# Which share of Si replaced by Ga gives Si4GeC3 (P-43m) the wanted lattice parameter a

This entry searches for the share of Si replaced by Ga at which Si4GeC3 (P-43m) has a lattice parameter a of 4.747 Å, within 0.003 Å. All runs use PBE in GPAW. Runs are available only at 0, 6.25, 12.5 and 25 %.

The search starts at 0 %. The result is 4.696 Å. The first run used the setting at the end of the range, and its value was too low. Only settings on one side remain. The next run uses 6.25 % and gives 4.710 Å. A linear estimate from the last two runs puts the target at about 22.8 %. The next run is at 25 %, the nearest setting. Result: 4.749 Å. This meets the target of 4.747 Å. No further runs.